A crystal with a formation energy of -0.506 eV/atom within 0.100 eV/atom is sought among 12 crystals that contain hafnium. The calculations, performed one candidate at a time, employ PBEsol in SIESTA 5.4.2. The following table gives the mean nearest-neighbour distance of the candidates, taken from previous calculations.

```
candidate            mean nearest-neighbour distance (Å)
Zr6HfRuN8 (P2/m)                                  2.2232
Ba2ZrHfO6 (P4/mmm)                                2.2550
Hf6TiC7 (R-3m)                                    2.2814
HfTi2MoSi8 (Pm)                                   2.5085
HfNbV2N4 (P3m1)                                   2.1190
ZrHf (WC type)                                    3.1295
Hf2Ta3V3C8 (Pm)                                   2.1362
ZrHf5C5N (Cm)                                     2.2885
HfSi2SnO8 (P-1)                                   1.8276
HfNbMo2N4 (P2/m)                                  2.1936
HfTiNb2Si4 (Pm)                                   2.5066
Ba3ZrHf2O9 (P4/mmm)                               2.2511
```

The choice of the next candidate is informed by earlier results for crystals that contain hafnium, in which the formation energy tends to be higher where the mean nearest-neighbour distance is larger. The initial candidate, Ba2ZrHfO6, returns a formation energy of -3.548 eV/atom. The value lies below the target. The next candidate, ZrHf, has a larger mean nearest-neighbour distance of 3.1295 Å and gives 0.003 eV/atom. The value lies above the target. The next candidate, HfTi2MoSi8, has a smaller mean nearest-neighbour distance of 2.5085 Å and gives -0.551 eV/atom. This identifies the crystal sought, and no further candidates need to be examined.